**Screening crystals of space group I-4 for a set band gap**

Among 10 crystals of space group I-4, we search for one with a band gap of 0.820 eV, within 0.060 eV, calculating each candidate in turn with LDA in SIESTA 5.4.2.

Earlier calculations already give the mean nearest-neighbour distance of each candidate, listed below.

| candidate | mean nearest-neighbour distance (Å) |
|---|---|
| ZnAl2Se4 | 2.408 |
| GaInTe5 | 2.737 |
| ZnGa2Se4 | 2.422 |
| LiGeBS4 | 2.038 |
| CuAg2PS4 | 2.203 |
| ZnIn2Se4 | 2.490 |
| ZrHfGe2O8 | 1.840 |
| AlGaCu2Te4 | 2.567 |
| LiAl2AgSe4 | 2.429 |
| GaInCu2Se4 | 2.408 |

Earlier results for crystals of space group I-4 show that those with a larger mean nearest-neighbour distance mostly have a smaller band gap. This trend guides the choice of candidates.

1. ZrHfGe2O8 goes first, with a band gap of 3.897 eV.
2. Since the value lies above the target, we choose AlGaCu2Te4 for its larger mean nearest-neighbour distance, 2.567 Å. Its result is 0.780 eV.

This is the crystal the search is after, found after two runs.